Task: find, among 9 crystals of space group I-4m2, a crystal whose effective electron mass is 1.7 mₑ (tolerance 0.1 mₑ). Method: PBE, program: SIESTA, one candidate per run.

The table gives the band gap of the candidates, taken from earlier calculations.

<table>
<tr><th>candidate</th><th>band gap (eV)</th></tr>
<tr><td>Ga5AsP4</td><td>1.2</td></tr>
<tr><td>AlIn2AsP2</td><td>0.8</td></tr>
<tr><td>LuYV2O8</td><td>2.8</td></tr>
<tr><td>Na2LaLuO4</td><td>3.4</td></tr>
<tr><td>Al3Ga2In2As7</td><td>0.5</td></tr>
<tr><td>Al3Sb2P</td><td>0.9</td></tr>
<tr><td>ZnPb2Se2S</td><td>1.0</td></tr>
<tr><td>YScP2O8</td><td>4.1</td></tr>
<tr><td>Hf2TiSiO8</td><td>3.6</td></tr>
</table>

In earlier results for crystals of space group I-4m2, the band gap and the effective electron mass mostly rise together: a larger band gap, a larger effective electron mass. This trend guides the search among the candidates.

We start with LuYV2O8. The result is 1.1 mₑ. To raise the result, Hf2TiSiO8 is taken next, with a larger band gap of 3.6 eV. It gives 1.7 mₑ. This is the crystal that was looked for. The search took two runs.